The question here is which share of Al replaced by In gives GaAlSb2 (P3m1) a volume per atom of 31.19 Å³, to within 0.20 Å³. Calculations with MACE-MPA-0, run in MACE 0.3.16, are used to answer it. Calculations are available only at the following settings: 0, 25, 50, 75 and 100 %.

Run 1 is made at 100 %. It gives 32.91 Å³. The value obtained at the extreme setting used first is too high. This leaves only the settings on one side to be examined, beginning with 50 %, for which the calculation gives 31.28 Å³. The result lies close enough to the target of 31.19 Å³, and the search stops after two runs.